The aim is to find the strain along [001] under uniaxial stress at which SiGeO4 (Cmmm) has a volume per atom of 8.473 Å³, to within 0.008 Å³. The runs use PET-OMAD-S+D3(BJ) in UPET. Calculations can be done at -2.4, -1.2, 0, +1.2 and +2.4 % and at no other setting.

Run one is at 0 % and yields 8.508 Å³. We are too high at the moment. Since stretching a crystal usually gives it more volume, −2.4 % is the sensible next step. It comes out at 8.433 Å³. A linear estimate from the last two points puts the target near −1.1 %. We run the closest available setting, −1.2 %, and get 8.470 Å³. Close enough to the target of 8.473 Å³. The search ends after three runs.

All runs described above, in the order they were made:

| strain (%) | volume per atom (Å³) |
|---|---|
| 0 | 8.508 |
| −2.4 | 8.433 |
| −1.2 | 8.470 |